**Identification of a crystal with a specified minimum direct gap among crystals that contain tungsten**

Among 16 crystals that contain tungsten, one with a minimum direct gap of 1.685 eV, within 0.030 eV, is sought. The minimum direct gap is calculated for one candidate at a time at the r2SCAN+D3(BJ) level with GPAW 26.7.0. For each candidate, the formation energy obtained in earlier calculations is summarised in the table below.

```
candidate   structure  formation energy (eV/atom)
W2Mo2Te5S3         Pm                      -0.483
W2MoSe2S4          Cm                      -0.913
WSe3          P-42_1m                      -0.029
WSeS               Pm                      -0.814
WMoS4            Pmmn                      -1.045
WSe2         P6_3/mmc                      -0.629
WMoTeS3            Cm                      -0.819
WSeS             P3m1                      -0.811
W2SeS3         P2_1/m                      -0.913
WMoSe3S            Pm                      -0.782
WMoSe3S        P2_1/m                      -0.779
WMoTe4             Cm                      -0.216
W2SnSe2S4          Cm                      -0.543
WMo3Se2S6          Cm                      -0.976
WMoTeS3            Pm                      -0.808
W2SeS3           P2/m                      -0.913
```

Candidates are selected on the basis that, for crystals that contain tungsten, earlier results mostly link a higher formation energy with a smaller minimum direct gap.

W2Mo2Te5S3 is calculated first and gives 0.927 eV. The value falls short of the target, so a candidate with a lower formation energy is chosen. For WMoS4 (-1.045 eV/atom), 1.677 eV is obtained. This crystal is therefore the one sought, and the search was ended after two runs.